For 11 crystals of space group Pmn2_1, the task is to find one whose formation energy equals −0.44 eV/atom within 0.07 eV/atom, by calculating the formation energy of single candidates in VASP 6.6.1 with LDA.

Values of mean nearest-neighbour distance from earlier calculations are given for all candidates in the following table.

```
candidate   mean nearest-neighbour distance (Å)
Hf2Ni2SiGe                                 2.45
MgAl2InSi2                                 2.64
GePbO4                                     1.95
Ti2Ni2SiGe                                 2.38
Pd2GePb                                    2.57
Al2AsN                                     2.02
CoNiSi2                                    2.24
Zr2Ni2SiGe                                 2.46
WSnO5                                      1.88
InPt2As                                    2.56
TaNbO5                                     1.89
```

Earlier results for crystals of space group Pmn2_1 show that those with a larger mean nearest-neighbour distance mostly have a higher formation energy. This is used to guide the choice of candidates. CoNiSi2 was calculated first and yielded −0.65 eV/atom. Being below the target, the result points to a larger mean nearest-neighbour distance. For Ti2Ni2SiGe (mean nearest-neighbour distance 2.38 Å), the calculation gave −0.85 eV/atom. The result for Ti2Ni2SiGe moved away from the target, contrary to the rule of thumb, so the mean nearest-neighbour distance is evidently not the only factor. The search continues. To bring the value up, the next pick had a larger mean nearest-neighbour distance. It was InPt2As, whose mean nearest-neighbour distance was 2.56 Å, and the result was −0.40 eV/atom. With this result inside the tolerance, the search among the crystals was concluded after three runs.